This entry searches 11 crystals that contain lead for a formation energy of -0.418 eV/atom. A deviation of 0.080 eV/atom is accepted. Each candidate is calculated in turn with PBEsol in Quantum ESPRESSO.

The candidates and their known mean atomic masses are listed below.

<table>
<tr><th>candidate</th><th>structure</th><th>mean atomic mass (u)</th></tr>
<tr><td>Ge5Sn2Pb3</td><td>I-4m2</td><td>122.22</td></tr>
<tr><td>SrPb3Se4</td><td>Pm-3m</td><td>128.14</td></tr>
<tr><td>CsPbCl3</td><td>Pnma</td><td>89.29</td></tr>
<tr><td>LiInPb2O6</td><td>Pmm2</td><td>63.22</td></tr>
<tr><td>NaPb</td><td>CsCl type</td><td>115.09</td></tr>
<tr><td>BaPbO3</td><td>Imma</td><td>78.51</td></tr>
<tr><td>Ag2PbAsP</td><td>P4mm</td><td>105.77</td></tr>
<tr><td>CdPb4Te4S</td><td>R3m</td><td>148.37</td></tr>
<tr><td>Sc2ZrPbO6</td><td>I-42m</td><td>48.43</td></tr>
<tr><td>SrSn2PbSe6</td><td>P4/mmm</td><td>100.61</td></tr>
<tr><td>SnPb7Se4S4</td><td>Cmmm</td><td>125.83</td></tr>
</table>

For crystals that contain lead, the mean atomic mass and the formation energy tend to rise together. A higher mean atomic mass usually means a higher formation energy. The search uses this pattern.

The calculation for CsPbCl3 comes first. Its formation energy is -1.569 eV/atom.

The value is too low. The search moves to a higher mean atomic mass. For SnPb7Se4S4, with 125.83 u, the result is -0.526 eV/atom.

If the last two results are joined by a straight line, the target corresponds to a mean atomic mass of roughly 129.61 u. Among those not yet calculated, SrPb3Se4 (128.14 u) is nearest, and the result is -0.919 eV/atom.

The calculation for SrPb3Se4 did not bring the target closer. Clearly the mean atomic mass does not decide alone. The search continues. A result that is too low calls for a higher mean atomic mass. The candidate CdPb4Te4S has 148.37 u. It yields -0.376 eV/atom.

This is the crystal sought. The search stops after four runs.